For GaAlN2 (Cm), which biaxial strain in the (100) plane brings the minimum direct gap to 2.81 eV? We accept a result within 0.02 eV. Calculations are done with PBEsol, using VASP. Runs are possible only at -2, -1, 0, +1 and +2 %.

Starting at 0 % gives 2.96 eV. This is too high. One run does not show which way to go. So a second run is made at +1 %. It gives 2.81 eV. This meets the target of 2.81 eV. The search took two runs.